From a pool of 14 crystals that contain aluminium, one candidate at a time is calculated with PBEsol+D3(BJ) in VASP, with the goal of finding a band gap of 0.44 eV to within 0.10 eV.

The table below gives the mean nearest-neighbour distance of each candidate, taken from previous calculations.

```
candidate                  mean nearest-neighbour distance (Å)
Al2O3 (R-3c)                                            1.8523
LaAlO3 (cubic perovskite)                               2.0280
Al5InN6 (P31m)                                          1.8971
Al2TeSe (R3m)                                           2.5319
Al2In2BiAs3 (Pm)                                        2.5090
GaAlSb2 (P-4m2)                                         2.6287
GaAlN2 (Pmn2_1)                                         1.8915
Al4As3P (Pmm2)                                          2.3965
AlInAsP (R3m)                                           2.4485
LiAlSe2 (R3m)                                           2.3404
Al3B3SbP2N3 (P31m)                                      1.7848
AlSb (zinc blende)                                      2.6445
Al2In4As5P (P3m1)                                       2.4973
Al4As3P (P-43m)                                         2.3941
```

Previous results for crystals that contain aluminium reveal an inverse correlation: those with a larger mean nearest-neighbour distance mostly exhibit a smaller band gap. This informs the order of evaluation. The first candidate, LaAlO3, gives a band gap of 3.46 eV. As this exceeds the target, a crystal with a larger mean nearest-neighbour distance is chosen next: Al2TeSe, with 2.5319 Å, which gives 0.69 eV. The last two results, joined by a straight line, point to a mean nearest-neighbour distance of about 2.5774 Å. Among the candidates left, GaAlSb2 is nearest, with 2.6287 Å, and gives 0.47 eV. This crystal therefore meets the criterion of 0.44 eV, and the search concludes after three runs.